**Looking for the right minimum direct gap among crystals that contain selenium**

Among 15 crystals that contain selenium, the aim is one with a minimum direct gap of 0.931 eV, give or take 0.070 eV. The minimum direct gap is calculated with PBEsol in SIESTA for one candidate after another. The table below lists the formation energy of each candidate, taken from earlier calculations.

| candidate | formation energy (eV/atom) |
|---|---|
| Mn2CuAsSe4 (Cm) | −0.11 |
| Zn6TeSeS4 (P3m1) | −0.65 |
| Mg6Te3SeS2 (Cm) | −1.07 |
| ZnGa4CdSe8 (C2) | −0.61 |
| TeSe5 (C2) | 0.01 |
| Mg2CdSe2S (Imm2) | −1.06 |
| Mg4Zn4Se3S5 (R3m) | −0.99 |
| NaGaSe2 (I4/mcm) | −0.88 |
| ZnCdSe2 (Cm) | −0.56 |
| GaAgSe2 (I-42d) | −0.39 |
| Li2PdSe2 (Immm) | −0.77 |
| Cd5Te4Se (I-4) | −0.36 |
| Zn3Cd2Se2S3 (R3m) | −0.63 |
| Pb4Te3Se (R-3m) | −0.45 |
| Pb3Se2S (Immm) | −0.63 |

Guided by earlier results for crystals that contain selenium, the search relies on the finding that those with a higher formation energy mostly show a smaller minimum direct gap. To begin, Cd5Te4Se is calculated. Its minimum direct gap is 0.680 eV. Since the value is below the target, ZnCdSe2 follows, its formation energy of −0.56 eV/atom being lower. It returns 0.972 eV. This is the crystal the search was looking for, found after two runs.